## Crystals of space group Pm-3m that contain sulfur: a search by longitudinal speed of sound

Which of these 10 crystals of space group Pm-3m that contain sulfur has a longitudinal speed of sound of 5.140 km/s, within 0.050 km/s? We calculate the longitudinal speed of sound for one candidate at a time, using PBEsol in GPAW 26.7.0.

Here is the mean nearest-neighbour distance for each candidate, as found in earlier calculations:

```
candidate  mean nearest-neighbour distance (Å)
Ge4TeS3                                 2.7549
S                                       2.5380
Cd3SnS4                                 2.7327
Ge4Te3S                                 2.8890
Sn3PbS4                                 2.8864
SnPb3S4                                 2.9309
Ca4Se3S                                 2.9102
Cd3PbS4                                 2.7601
Ge4SeS3                                 2.6974
Sr4SeS3                                 3.0194
```

Earlier results for crystals of space group Pm-3m that contain sulfur show that those with a larger mean nearest-neighbour distance mostly have a lower longitudinal speed of sound. We use this to guide our choice.

We start with S. Its longitudinal speed of sound comes out as 6.175 km/s.

That is too high, so next we try a crystal with a larger mean nearest-neighbour distance: Ge4TeS3, whose mean nearest-neighbour distance is 2.7549 Å. It gives 5.109 km/s.

We have found our crystal, so the search is finished.